Here is our question. Which of 11 crystals that contain aluminium has a volume per atom of 9.722 Å³, within 0.600 Å³? We calculate the volume per atom for one candidate at a time, using PBEsol in the unnamed code.

Here are the candidates with their mean atomic mass. These values are known in advance.

\begin{tabular}{lr}
\hline
candidate & mean atomic mass (u) \\
\hline
Sc2AlN3 (Immm) & 26.5 \\
Al5Ga3As4P4 (Cm) & 48.0 \\
AlNiCu (I4mm) & 49.7 \\
AlGaSbP (Pmm2) & 62.4 \\
Al3NiCu (P3m1) & 40.6 \\
Ta2AlRu (I4/mmm) & 122.5 \\
LuYAl2O6 (I-42m) & 41.4 \\
VAlCo2 (Heusler) & 48.9 \\
Al2SbP (P-4m2) & 51.7 \\
Al3InAs3P (Pm) & 56.4 \\
Al2CoIr (P4/mmm) & 76.3 \\
\hline
\end{tabular}

We can use earlier results for crystals that contain aluminium. In these, a higher mean atomic mass usually comes with a larger volume per atom. So the mean atomic mass helps us choose.

1. We start with Al2CoIr. The calculation gives 12.351 Å³.
2. This result is too high. So we pick a crystal with a lower mean atomic mass. We choose Al3InAs3P, whose mean atomic mass is 56.4 u. It gives 23.386 Å³.
3. The result for Al3InAs3P moved away from the target. This goes against the rule of thumb. So the mean atomic mass is not all that counts. We continue the search. Since the result was above the target, I moved to a lower mean atomic mass and tried Sc2AlN3 (26.5 u), which gave 10.286 Å³.

That is a match. The crystal meets the target of 9.722 Å³, and the search ends after three runs.